The aim is to find, among 9 crystals of two elements, one with a mean nearest-neighbour distance of 2.043 Å, within 0.030 Å. Candidates are calculated one by one with r2SCAN in the unnamed code.

The table lists the known mean atomic mass of each candidate.

| candidate | mean atomic mass (u) |
|---|---|
| SiC11 (Cm) | 13 |
| LuTe (WC type) | 151 |
| MoC (P3m1) | 54 |
| CuRh2 (I4/mmm) | 90 |
| Ni3Te2 (P2_1/m) | 86 |
| Ni2Pt (I4/mmm) | 104 |
| TiSe (NiAs type) | 63 |
| SnB3 (R-3m) | 38 |
| Al5Ni (C2/m) | 32 |

Among crystals of two elements, earlier results link a higher mean atomic mass to a larger mean nearest-neighbour distance in most cases. The search uses this.

For SnB3, the first candidate, the mean nearest-neighbour distance comes out as 1.904 Å. A higher mean atomic mass should raise the result, so MoC (54 u) follows and gives 2.041 Å. This is the crystal the search was looking for.